To find a crystal among 12 crystals of four elements with an effective electron mass of 0.21 mₑ, within 0.03 mₑ, the candidates were calculated one by one with AM05, using VASP. For each candidate, the band gap from earlier calculations is collected in the table below.

```
candidate  structure  band gap (eV)
ZrGeSn2O8       Pmm2           0.86
HfGeSO2       P4/mmm           0.56
NaNb2AgO6         R3           2.03
VCu3Se3S         R3m           0.83
LuYAl2O6       I-42m           3.78
Mg2HfTiO6      Fm-3m           1.27
LaScAl2O6     P4/mmm           1.98
AlB2PN2        I-4m2           0.83
BaSn2PbO6       Amm2           1.26
Ga2CuPS2       I-4m2           0.49
CaZnPI           R3m           1.45
LuYAl2O6        Imm2           4.50
```

Among crystals of four elements, earlier results had shown that a larger band gap was mostly accompanied by a larger effective electron mass. I used this to choose the next candidate.

Starting with Mg2HfTiO6, the effective electron mass was found to be 0.28 mₑ. To bring the value down, the search moved to a smaller band gap: ZrGeSn2O8, with 0.86 eV, gave 0.22 mₑ. This crystal met the target within the tolerance, which concluded the search after two runs.